For ZrHf2SiO8 (I-4m2), we look for the biaxial strain in the (001) plane that brings the band gap to 4.119 eV, allowing a tolerance of 0.008 eV. Each run is a PBEsol calculation in VASP 6.6.1. We are restricted here to a fixed set of settings, namely -1.5, -0.75, 0, +0.75 and +1.5 %.

A first run at 0 % gives a value of 4.092 eV. We are too low so far, but one point alone does not show the direction. A run at -0.75 % gives 4.040 eV. We moved the wrong way, and the next run is at +1.5 %, on the other side. It yields 4.168 eV. A straight line through the last two runs reaches the target at about +0.64 %. The nearest setting available is +0.75 %, which gives 4.133 eV. The search ends without a matching setting. The settings 0 % and +0.75 % are neighbours, and the target of 4.119 eV lies between their results, but neither result falls within the tolerance. The closer of the two is +0.75 %, with 4.133 eV. A straight line between the two results would reach the target at about +0.49 %.